Which of 11 crystals of space group C2/m reaches a refractive index at 589 nm with excitons of 1.972, within 0.008? To answer this, I computed the refractive index at 589 nm with excitons of one candidate at a time with HSE06+BSE in VASP. The crystal structures were relaxed beforehand with r2SCAN. The mean atomic mass of each candidate is already known and is listed in the table below.

```
candidate  mean atomic mass (u)
HfSi3O8                   32.56
Si3SnO8                   27.58
YNbO4                     40.97
LaMg2TaO6                 46.45
Sc2Ge2O7                  31.56
TiSi3O8                   21.68
Ca2Nb2O7                  34.36
Ga2O3                     37.49
Sc2Si2O7                  23.46
ZnCd2C3N6                 34.19
Lu2O3                     79.59
```

Within crystals of space group C2/m, earlier calculations show that the refractive index at 589 nm with excitons mostly rises together with the mean atomic mass, such that a higher mean atomic mass means a higher refractive index at 589 nm with excitons. The search followed this trend.

1. The search opened with Lu2O3, which yielded 2.109.
2. With the result too high, I selected LaMg2TaO6, which has a lower mean atomic mass of 46.45 u. It yielded 2.110.
3. The calculation for LaMg2TaO6 departs from the rule of thumb, moving away from the target. Other factors besides the mean atomic mass evidently play a role. I proceeded with the search. With the result too high, I selected Si3SnO8, which has a lower mean atomic mass of 27.58 u. It yielded 1.855.
4. A linear estimate from the last two results places the target near a mean atomic mass of 36.24 u. The nearest remaining candidate is Ga2O3, with 37.49 u, which gave 1.975.

With this result inside the tolerance, I identified this crystal as the one sought.